# Finding the biaxial strain in the (0001) plane that gives NaLi5P2 (P3m1) a target maximum zone-centre phonon frequency without LO shift

We determine the biaxial strain in the (0001) plane at which the maximum zone-centre phonon frequency without LO shift of NaLi5P2 (P3m1) reaches 454 cm⁻¹ within 2 cm⁻¹, using PBEsol calculations in VASP 6.6.1. The accessible settings are limited to -2, -1, 0, +1 and +2 %.

The first run, at 0 %, gives 460 cm⁻¹.
Above target after one run, the search continues at −2 %, with a result of 489 cm⁻¹.
Going back the other way to +1 % gives 455 cm⁻¹.
This value is within the tolerance, and the search stops here after three runs.